Setting the density of Fe3Pt2Re3 (Amm2) by strain along [001] under uniaxial stress

I ran PET-OMat-S in UPET 0.3.1 to find the strain along [001] under uniaxial stress at which Fe3Pt2Re3 (Amm2) reaches a density of 17.08 g/cm³. The tolerance was 0.02 g/cm³. The runs are limited to -4.5, -3, -1.5 and 0 %.

I started at 0 %. That gives 16.88 g/cm³. Right now the value is too low. Since stretching a crystal usually lowers its density, I moved to -3 %. The value there is 17.23 g/cm³. A linear estimate through the last two runs points to about -1.7 %. -1.5 % is the nearest setting available, and it gives 17.07 g/cm³. This one is within the tolerance. The search is finished.